The mean nearest-neighbour distance of 10 crystals of three elements is computed candidate by candidate at the rev-vdW-DF2 level in VASP 6.6.1 until a value of 2.313 Å within 0.030 Å is obtained.

The mean atomic mass of each candidate, known beforehand, is listed below.

| candidate | mean atomic mass (u) |
|---|---|
| CuSn3O4 (I4mm) | 60.46 |
| Sc3AlN4 (Pmmm) | 27.23 |
| GeSeS (Pc) | 61.22 |
| Mo4TeSe7 (Cm) | 88.68 |
| GeSnO2 (Pmn2_1) | 55.83 |
| WMo3Te8 (Imm2) | 124.37 |
| PtSnTe4 (P2/m) | 137.36 |
| TaNbS4 (Cm) | 67.02 |
| WTeO (P-6m2) | 109.15 |
| AlBAs2 (P-62m) | 46.91 |

Candidates are selected on the basis that, for crystals of three elements, earlier results mostly link a higher mean atomic mass with a larger mean nearest-neighbour distance. The first candidate, GeSnO2, yields a mean nearest-neighbour distance of 2.020 Å. The result lies below the target, and the next candidate is therefore Mo4TeSe7, whose mean atomic mass is higher at 88.68 u. A value of 2.555 Å is obtained. Linear estimation based on the last two results indicates a mean atomic mass of roughly 73.82 u. The candidate nearest to this, TaNbS4 at 67.02 u, results in 2.469 Å. The value exceeds the target, so a candidate with a lower mean atomic mass is chosen. For CuSn3O4 (60.46 u), 2.061 Å is obtained. As the result is too low, GeSeS is calculated next, its mean atomic mass of 61.22 u being higher. It yields 2.302 Å. The target of 2.313 Å is thus met by this crystal, and no further candidates were examined.